**A screen of crystals of space group Pm-3m for a chosen density**

Among 12 crystals of space group Pm-3m, the workflow searches for one with a density of 19.1 g/cm³ within 0.3 g/cm³. The density is obtained from r2SCAN calculations in the unnamed plane-wave code, one candidate at a time.

The mean atomic mass of each candidate is already known and is listed below.

| candidate | mean atomic mass (u) |
|---|---|
| Al | 27.0 |
| Na3OF | 20.8 |
| ScPt3Sb | 150.4 |
| Ti3AgN | 53.1 |
| Rh | 102.9 |
| Sc | 45.0 |
| Ir | 192.2 |
| Sr3SbN | 79.7 |
| Sc3ReBi | 106.0 |
| Na3HSe | 29.8 |
| Si | 28.1 |
| Sr3BiN | 97.2 |

In earlier results for crystals of space group Pm-3m, the density mostly rises with the mean atomic mass, so that a higher mean atomic mass goes with a higher density. The candidates are chosen accordingly.

1. The first crystal to be calculated is Rh, and the result is 10.8 g/cm³.
2. To bring the value up, the next candidate should have a higher mean atomic mass. The choice is Ir, at 192.2 u, which gives 19.2 g/cm³.

This crystal is the one that was looked for, so the search ends here.